The question for Cs2SnI6 (Fm-3m) is this: at which share of I replaced by Cl does its band gap come to 0.6 eV, within 0.1 eV? Calculations with PBE in GPAW will tell us. We should keep in mind that runs are possible only at 0, 33.3, 50, 83.3 and 100 %.

The first run, at 100 %, gives 2.7 eV. A value that is too high at an end of the range tells us which way to go, since settings exist on one side only. The next step is 50 %, and this run gives 0.8 eV. We are moving in the right direction but have not gone far enough. Continuing to 33.3 %, we obtain 0.6 eV. That falls within the tolerance, so no further runs are needed, and the search is complete after three runs.